For ZrCo6Ge6 (P6/mmm), we search for the biaxial strain in the (0001) plane that gives a volume per atom of 13.126 Å³ within 0.060 Å³. The runs use PBE in GPAW. Calculations are available only at -1.5, 0, +1.5 and +3 %.

At 0 %, the result is 13.311 Å³. So far the value is too high. The next setting is -1.5 %, chosen because stretching a crystal usually gives it more volume. It gives 13.020 Å³. No setting meets the tolerance. The target of 13.126 Å³ lies between the results for -1.5 % and 0 %, two neighbouring settings. The closer one is -1.5 %, with 13.020 Å³. A straight line between the two results reaches the target near -1.0 %.